Screening of crystals of space group Cm for a chosen minimum direct gap

Among 15 crystals of space group Cm, we search for one with a minimum direct gap of 4.355 eV within 0.100 eV. Candidates are computed one by one using PBEsol in Quantum ESPRESSO 7.5.

From earlier calculations, the volume per atom of every candidate is already known and is given in the following table.

| candidate | volume per atom (Å³) |
|---|---|
| NaLi7O4 | 8.89 |
| Na3Cu5O4 | 13.63 |
| Nb2B2SO7 | 10.02 |
| KNO2 | 18.29 |
| Si7Ge4Sn | 21.88 |
| Ga3AlN4 | 11.16 |
| Ga3InP4 | 21.31 |
| Al4AsP3 | 21.01 |
| Cs2Ge2Br3Cl3 | 31.92 |
| TaNbO5 | 13.83 |
| Tl3AsSe2S | 27.05 |
| Ga2Se2S | 23.24 |
| MgCdS2 | 23.62 |
| Al2In2BAs5 | 22.63 |
| Ga6AsP5 | 20.48 |

Within crystals of space group Cm, previous results link a larger volume per atom mostly to a smaller minimum direct gap. The next candidate is chosen with this in mind.

The calculation for Ga3AlN4 comes first and returns 2.376 eV.

A smaller volume per atom is needed, and NaLi7O4 (8.89 Å³) is calculated next, returning 4.315 eV.

With this, the crystal sought is found after two runs.